The goal is to find, among 16 crystals of three elements, one with a density of 3.8 g/cm³ ± 0.4 g/cm³. Each candidate is calculated with r2SCAN in GPAW 26.7.0.

Known values of the mean atomic mass for the candidates:

```
candidate,mean atomic mass (u)
CsIO3 (R3m),62
GaH2F (P4/mmm),23
LuInAu2 (Heusler),171
MnCdSe2 (Cm),81
MgTi4O8 (R-3m),26
Hf6C5N (P-3m1),95
Ti3MoN2 (Imm2),45
WMo2N3 (P6_3/mmc),70
TaNbO5 (Pm),51
Zn4Se3S (P3m1),66
CaZnO2 (R3m),34
TlBiSe2 (R-3m),143
Si2Ge11Sn3 (Pm),76
Zn4TeSe3 (P-43m),78
AlInO3 (R3c),38
SrCu2Ge2 (I4/mmm),72
```

For crystals of three elements, earlier results link a higher mean atomic mass to a higher density in most cases. This trend guides which candidate is tried next.

First, CsIO3 is calculated, giving a density of 4.9 g/cm³. Above the target, so the search turns to a lower mean atomic mass. TaNbO5, at 51 u, yields 6.1 g/cm³. For TaNbO5, the result moved the wrong way. The mean atomic mass is evidently not the only factor. Since the value is too high, we choose GaH2F, whose mean atomic mass is lower at 23 u. The result is 3.3 g/cm³. The last two results, on a straight line, reach the target at a mean atomic mass of about 28 u. We take MgTi4O8 (26 u), the nearest remaining, and get 3.9 g/cm³. It is the crystal that was looked for, found after four runs.